# A target elastic constant C12 among crystals of three elements

Among 11 crystals of three elements, we look for one with an elastic constant C12 of 39.4 GPa, to within 2.0 GPa. Each candidate is calculated in turn, with rVV10 in the unnamed plane-wave code.

From earlier calculations we already know the volume per atom of each candidate:

| candidate | volume per atom (Å³) |
|---|---|
| NbWS4 (P-6m2) | 19.301 |
| Pt3SnS8 (P-3m1) | 20.206 |
| NbRuS4 (P-6m2) | 19.122 |
| Sb2Te2Se (R-3m) | 32.237 |
| TiMo3Te8 (P-6m2) | 27.006 |
| Cu2SnCl6 (R-3) | 23.375 |
| In2Ge2S5 (P-3m1) | 22.759 |
| GePbSe3 (P3m1) | 26.167 |
| PtSO (P3m1) | 14.814 |
| AlSnTe3 (P-31m) | 33.288 |
| HgGeS (P3m1) | 26.464 |

We can use a trend from earlier results. For crystals of three elements, the elastic constant C12 is mostly lower where the volume per atom is larger.

The first candidate is Sb2Te2Se, and its elastic constant C12 comes out as 19.9 GPa. Too low, so we move to a smaller volume per atom and try TiMo3Te8 (27.006 Å³), which gives 32.8 GPa. Going by a straight line through the last two points, a volume per atom of about 24.330 Å³ should hit the target. The nearest candidate left is Cu2SnCl6 (23.375 Å³), giving 18.0 GPa. The result for Cu2SnCl6 moved away from the target, against the rule of thumb, so the volume per atom is not all that counts. We carry on with the search. Since the result is below the target, we pick NbRuS4, with a smaller volume per atom of 19.122 Å³. Result: 72.1 GPa. A straight line through the last two results puts the target at a volume per atom of about 21.693 Å³. Of those left, In2Ge2S5 comes nearest (22.759 Å³), and it gives 40.0 GPa. This crystal meets the target, and we stop after five runs.